The aim here is to find the thickness of a film with (11-20) faces at which MgS (wurtzite) has an electron affinity of 2.74 eV, within 0.01 eV. The calculations use HSEsol in VASP 6.6.1. The crystal structures were relaxed with HSE06 before these calculations. The available runs cover 6, 10.1, 14.1 and 18.1 Å, and nothing in between or beyond.

At 14.1 Å, the first result is 2.77 eV.
That is too high, and one run doesn't show which way to go, so a second run follows at 6 Å. It gives 2.65 eV.
Since the target falls between the values at 6 Å and 14.1 Å, we try 10.1 Å, which lies between the two, and get 2.74 eV.
This is close enough to the target of 2.74 eV, and the search ends after three runs.